At which biaxial strain in the (010) plane does the density of AlGa3O6 (Cm) reach 5.462 g/cm³, within 0.010 g/cm³? We answer this with PBEsol calculations in VASP. Only the settings -1, 0, +1 and +2 % are available for runs.

A first run at 0 % yields 5.390 g/cm³. Stretching a crystal usually lowers its density. With the value so far too low, the search continues at -1 %, which yields 5.468 g/cm³.

With this result inside the tolerance, the search is complete. By interpolation, the setting for exactly 5.462 g/cm³ is about -0.92 %.